Screening of crystals that contain fluorine for a chosen mean nearest-neighbour distance

To find which of 16 crystals that contain fluorine has a mean nearest-neighbour distance of 2.89 Å within 0.02 Å, I calculated the candidates one by one using the unnamed plane-wave code at the PBEsol level. For all candidates the mean atomic mass is known beforehand, as shown here.

```
candidate    structure  mean atomic mass (u)
KBe2BO3F2          R32                  17.1
V2F               Fmmm                  40.3
CaPbF4          P4/mmm                  53.9
CaZrF6           Fm-3m                  30.7
BaSrCu2S2F2       P4mm                  56.8
K2MnCoF6        P4/mmm                  30.6
Ba4I2BrClF4       I4mm                  82.9
Sr2ClF3            R3m                  44.6
CaPb3F8          Pm-3m                  67.8
K2CrF4          I4/mmm                  29.5
MnCoF4            Cmmm                  31.6
MgMoF6             R-3                  29.3
CsKAs2F12          P-1                  34.4
Na3ClF2           C2/c                  23.7
NiAuF6             P-3                  46.2
BaCuF4          Cmc2_1                  46.1
```

Earlier results for crystals that contain fluorine show that those with a higher mean atomic mass mostly have a larger mean nearest-neighbour distance, and I used this to guide the choice.

I began with CaPb3F8, which gave 2.44 Å.

As the result was below the target, the next candidate needed a higher mean atomic mass. Ba4I2BrClF4, with 82.9 u, gave 2.88 Å.

This crystal is the one that was sought, and the search ended after two runs.